Which of 9 films with (100) faces that contain sulfur has a surface energy of 0.586 J/m², within 0.008 J/m²? The surface energy is calculated for one candidate at a time with PET-OMat-S+D3(BJ) in UPET 0.3.1. Candidates and their mean nearest-neighbour distance, from prior calculations:

| candidate | crystal structure | film | mean nearest-neighbour distance (Å) |
|---|---|---|---|
| ZnCd2S3(100) | C2 | 12.0 Å | 2.379 |
| ZnCd2SeS2(100) | Imm2 | 4.1 Å | 2.366 |
| AgAuS(100) | Cmcm | 8.9 Å | 2.428 |
| Zn2SeS(100) | Pmn2_1 | 3.9 Å | 2.301 |
| ZnHg2TeS2(100) | Imm2 | 6.4 Å | 2.441 |
| Ag2S(100) | Cmcm | 4.6 Å | 2.396 |
| CdHgS2(100) | Pca2_1 | 7.2 Å | 2.473 |
| RuS2(100) | Pnnm | 9.0 Å | 2.216 |
| MgCd4TeS4(100) | I-4m2 | 8.6 Å | 2.506 |

In earlier results for films with (100) faces that contain sulfur, the surface energy is mostly lower when the mean nearest-neighbour distance is larger. This is used to choose the next candidate.

The first candidate is ZnHg2TeS2(100), with a calculated surface energy of 0.405 J/m². The value is below the target, so Ag2S(100) comes next. Its mean nearest-neighbour distance, 2.396 Å, is smaller, and its result is 0.563 J/m². Joining the last two results by a straight line, the target corresponds to a mean nearest-neighbour distance near 2.389 Å. Next is ZnCd2S3(100), at 2.379 Å, giving 0.591 J/m². This is the crystal sought, and the search ends.